At which share of Li replaced by Cd does the bulk modulus of Li (fcc) reach 45.1 GPa, within 1.0 GPa? I answer this question with calculations using PBE in SIESTA 5.4.2. Calculations are available only at the following settings: 0, 25, 50, 75 and 100 %.

I started the search at 75 %, where the value comes out as 43.0 GPa. Being below the target, this result calls for a second run to establish the direction. At 100 % I obtain 48.5 GPa. The closest I can get is 75 %, which gives 43.0 GPa. The target of 45.1 GPa lies between the results for 75 % and 100 %, neighbouring settings with no other available setting between them, and neither is within the tolerance. Joining the two results by a straight line, I find the target at about 85 %.